**Protocol: selecting one of the crystals that contain oxygen by its bulk modulus**

The question is which of 12 crystals that contain oxygen has a bulk modulus of 150 GPa, within 5 GPa. I calculate the bulk modulus for one candidate at a time with SevenNet-0 in SevenNet. From earlier calculations I already have the formation energy for every candidate:

```
candidate          structure  formation energy (eV/atom)
HfSiSn2O8                 P2                     -2.3080
LiInO                 P4/mmm                     -1.1452
MgZn4O5                   Cm                     -1.7035
Zn5HgO6                 P3m1                     -1.2322
Ba3ZrHf2O9            P4/mmm                     -3.3702
TiPbSeO2              P4/mmm                     -1.5963
CaTiO3      cubic perovskite                     -3.1244
YTaGe2O8                 I-4                     -2.4154
Zr2HfSiO8               C222                     -3.1257
GdSiO                   R-3m                     -2.1306
HfGeSn2O8                 Cm                     -2.0729
Sc2Zr2O7               Fd-3m                     -3.2191
```

Guide for the search: among crystals that contain oxygen, earlier results show that a higher formation energy mostly comes with a lower bulk modulus.

The first candidate is CaTiO3, which gives 176 GPa. With the result above the target, I go to a higher formation energy and calculate YTaGe2O8 (-2.4154 eV/atom). It gives 194 GPa. The result for YTaGe2O8 moved away from the target, against the rule of thumb. The formation energy is clearly not all that counts. I continue the search. With the result above the target, I go to a higher formation energy and calculate TiPbSeO2 (-1.5963 eV/atom). It gives 117 GPa. The linear estimate points to a formation energy of about -1.9473 eV/atom. I take HfGeSn2O8, whose formation energy of -2.0729 eV/atom is nearest among the remaining ones, and get 151 GPa. This crystal is the one I was looking for, so the search ends here.